Matching a required formation energy within a set of crystals that contain strontium

The search covers 13 crystals that contain strontium and stops at one whose formation energy is −3.44 eV/atom, within 0.10 eV/atom. Calculations use r2SCAN+rVV10 in the unnamed code, one candidate per run. The table below collects the volume per atom of all candidates, as obtained in earlier calculations.

```
candidate,structure,volume per atom (Å³)
Sr2TaBiO6,Pmm2,16.5
Sr3PbO4,I4mm,16.9
SrZnF4,Cmc2_1,13.4
Sr2FeO3,Immm,14.8
SrPb3O4,Pm,18.1
Sr3TaNb2O9,P-3m1,13.1
Sr3Nb2CdO9,P-3m1,13.8
SrNiGe3,I4mm,18.8
SrSiP2,P3m1,26.1
SrNb2PbO6,Fm-3m,13.2
BaSrCa2N2Cl2,R3m,21.6
Sr2ZrTiO6,I4/m,12.8
SrCu4PbO4,I-4m2,14.5
```

The choice of candidate follows a trend from earlier results for crystals that contain strontium: where the volume per atom is larger, the formation energy is mostly higher as well.

1. First calculated is Sr2ZrTiO6. Its formation energy comes out as −3.58 eV/atom.
2. The result lies below the target. Next is SrZnF4, whose volume per atom of 13.4 Å³ is larger, and the calculation gives −3.44 eV/atom.

The result is close enough to the target, and the search stops at this crystal.